Using VASP with LDA, candidates among 12 crystals that contain tungsten are calculated one by one until one has a formation energy of -0.4820 eV/atom, within 0.1000 eV/atom.

Already available for all candidates is the mean atomic mass:

| candidate | structure | mean atomic mass (u) |
|---|---|---|
| Pd3W3SiGe2 | P-6 | 116 |
| TiWO5 | I4mm | 45 |
| TaWSeS3 | P3m1 | 90 |
| Nb2W3C2N3 | Pm | 80 |
| Ti2NbAl10W3 | P4mm | 63 |
| NiW2 | fluorite | 142 |
| ZrW3Si5 | Cm | 87 |
| W2N | I4_1/amd | 127 |
| Hf4TiWSi2O16 | P-4m2 | 52 |
| MgWSe4 | P2/c | 87 |
| ReWSe2S2 | P-6m2 | 99 |
| TaW3Si5 | Cm | 97 |

Among crystals that contain tungsten, a higher mean atomic mass mostly goes with a higher formation energy, according to earlier results. The choice follows this.

Run 1 is Hf4TiWSi2O16. Result: -3.3452 eV/atom.

To bring the value up, Pd3W3SiGe2 is chosen (mean atomic mass 116 u, higher). Result: -0.0720 eV/atom.

The last two results, joined by a straight line, point to a mean atomic mass of about 108 u. Taking ReWSe2S2, at 99 u, gives -0.5094 eV/atom.

This crystal fits the target, and the search ends after three runs.